This record addresses the following question: which of 13 crystals of three elements has a c-axis product of resistivity and mean free path of 7.6 ×10⁻¹⁶ Ω m², within 0.3 ×10⁻¹⁶ Ω m²? The c-axis product of resistivity and mean free path is calculated for one candidate at a time with r2SCAN+rVV10 in the unnamed plane-wave code. For reference, the volumes per atom of the candidates, taken from earlier calculations, are as follows.

| candidate | structure | volume per atom (Å³) |
|---|---|---|
| AuRhSn2 | P-3m1 | 20.37 |
| Al3CoNi2 | P-3m1 | 11.53 |
| AlCuPd2 | P4/mmm | 13.44 |
| AlNi2Cu | P4/mmm | 11.11 |
| NbAlRh2 | P4/mmm | 14.32 |
| AlRh2W | P4/mmm | 13.78 |
| Al3Ni2Rh | P-3m1 | 12.26 |
| AlRh2Mo | P4/mmm | 13.75 |
| Al3Ni2Ag | P4/mmm | 13.08 |
| AlCuPt2 | P4/mmm | 13.62 |
| NiAuSn2 | P-3m1 | 19.26 |
| AlCuRh2 | P4/mmm | 12.81 |
| Al3Co2Ag | P4/mmm | 12.81 |

The choice of candidate is guided by earlier results for crystals of three elements: where the volume per atom is larger, the c-axis product of resistivity and mean free path is mostly larger as well.

For AuRhSn2, the first crystal calculated, the c-axis product of resistivity and mean free path is 18.3 ×10⁻¹⁶ Ω m².

As the result exceeds the target, the next candidate should have a smaller volume per atom. Al3Ni2Rh, with 12.26 Å³, yields 7.6 ×10⁻¹⁶ Ω m².

This crystal is the one that was sought, and the search ends here.